The task is to find the biaxial strain in the (0001) plane at which Ga8As7P (P3m1) has a mean nearest-neighbour distance of 2.3876 Å, within 0.0020 Å. I use LDA in VASP 6.6.1 for the calculations. Keep in mind that the calculations cover just -2.4, -1.6, -0.8 and 0 %. Values in between were not computed.

I begin with 0 %, which yields 2.4084 Å. The value so far is too high. Since stretching a crystal usually moves its atoms apart, I know which side to search on, and I try -0.8 % next. It gives 2.3972 Å.

The linear estimate from the last two runs is about -1.49 %. I use -1.6 %, the nearest available setting, which gives 2.3863 Å. That is close enough to 2.3876 Å, and the search ends.